### A crystal with a chosen band gap among crystals of space group Cm

You wanted to know which of the 10 crystals of space group Cm has a band gap of 0.19 eV, within 0.03 eV. Since the band gap has to be calculated for one candidate at a time, I ran them one after another with PBE+D3 in CP2K. Before these calculations, the structures were relaxed with PBE+D3(BJ). I started from the known mean atomic mass of each candidate, listed in the table below.

```
candidate     mean atomic mass (u)
InB5P2N4                     23.90
SnSeS                        76.58
Ga8Te3Se3S2                  77.60
AlGaIn4Se3S3                 74.09
BiSb3TeSe4S                 104.98
Ga3InSe4                     79.98
InBiSb2Te6                  133.29
In2TeSe                     109.05
AlB5P2N4                     16.58
GaB5P2N4                     20.15
```

For crystals of space group Cm, earlier results show the mean atomic mass and band gap mostly move in opposite directions: where the mean atomic mass is higher, the band gap is mostly smaller. That guided the choice.

1. I started with SnSeS, whose band gap came out at 0.67 eV.
2. Since the result was above the target, I moved to InBiSb2Te6, with a higher mean atomic mass of 133.29 u, and got 0.00 eV.
3. From a straight line through the last two results I estimated a mean atomic mass of about 117.21 u, and In2TeSe, at 109.05 u, was the closest one still untried. Its result was 0.20 eV.

This time the result was 0.20 eV for In2TeSe, close enough to 0.19 eV, and three runs had been enough.